Which of 12 crystals that contain platinum has a maximum atomic spin moment of 2.380 μB, within 0.100 μB? We calculate the maximum atomic spin moment for one candidate at a time, with AM05 in SIESTA 5.4.2. The atom positions and cell shapes come from an earlier relaxation with PBE.

Past calculations have worked out the density of states near the Fermi level for each of these crystals. The table below collects them.

```
candidate	DOS within 0.2 eV of the Fermi level (states/eV per atom)
VPtSi (half-Heusler)	0.9
FeCoPt2 (I-4m2)	0.9
CrNiPdPt (Cmmm)	1.3
FePtSb (P-62m)	1.3
NiAu2Pd2Pt3 (Fmm2)	1.4
CoNiPdPt (Cmmm)	1.3
MnPtGe (P6_3/mmc)	0.6
MnGaPt (P6_3/mmc)	0.6
MnInPt (P6_3/mmc)	0.6
Fe5Ni4Pt (Pmmm)	0.6
FePtP (P-62m)	0.9
FeNiPdPt (Cmmm)	1.0
```

Earlier results give a useful hint, at least for crystals that contain platinum. The densities of states near the Fermi level and maximum atomic spin moments mostly move in opposite directions. So a candidate with a higher density of states near the Fermi level likely has a smaller maximum atomic spin moment.

The search begins with MnGaPt. The calculation gives 3.562 μB. That is too high. So the next crystal should have a higher density of states near the Fermi level. We pick FeNiPdPt, with 1.0 states/eV per atom. It gives 3.085 μB. Too high. CrNiPdPt has a higher density of states near the Fermi level, namely 1.3 states/eV per atom, so it comes next. It gives 2.415 μB. This is the crystal the search was looking for.